### Determination of the strain along [110] under uniaxial stress at which EuMnCoAs2 (I-4m2) attains a given mean nearest-neighbour distance

At what strain along [110] under uniaxial stress does the mean nearest-neighbour distance of EuMnCoAs2 (I-4m2) come to 2.467 Å? A result within 0.001 Å is accepted, and each run is made with PBEsol in the unnamed plane-wave code. Calculations can be carried out at the following settings only: -2.4, -1.2, 0, +1.2 and +2.4 %.

At -2.4 %, the calculation yields 2.448 Å.

It is known that stretching a crystal usually moves its atoms apart. With the current value too low, the setting is therefore moved to -1.2 %, and 2.455 Å is obtained.

From a linear estimate based on the last two results, the target should be reached near +0.9 %. The run is therefore made at +1.2 %, the closest setting available, and 2.465 Å is obtained.

The last step went in the right direction but not far enough, so the setting is moved further, to +2.4 %. This gives 2.467 Å.

The required value, 2.467 Å, is reproduced within the tolerance, and the search is concluded.